Which of 11 crystals of two elements has a mean nearest-neighbour distance of 1.8323 Å, within 0.0400 Å? The mean nearest-neighbour distance is determined for one candidate at a time with the unnamed code using r2SCAN.

The mean atomic mass of every candidate is already known and is listed in the following table.

```
candidate          mean atomic mass (u)
InPd5 (R32)                      107.82
Al4O5 (Cmcm)                      20.88
Ag2Cl (CdI2 type)                 83.73
InAg (Pmma)                      111.34
Hf5Ge3 (P6_3/mcm)                138.79
SiSn7 (P3m1)                     107.38
SnO2 (P6_422)                     50.24
Lu2O3 (R-3c)                      79.59
In4Ag3 (I4/mmm)                  111.84
AgCl (rock salt)                  71.66
PbTe (NiAs type)                 167.40
```

The choice of candidates was guided by earlier results for crystals of two elements, in which a higher mean atomic mass is mostly accompanied by a larger mean nearest-neighbour distance.

The first calculation, for SnO2, returns 1.9250 Å.

Too high a result leads next to Al4O5, whose mean atomic mass of 20.88 u is lower, and the calculation gives 1.8181 Å.

As this result meets the target within the tolerance, this crystal is the one being looked for, and the search was complete after two runs.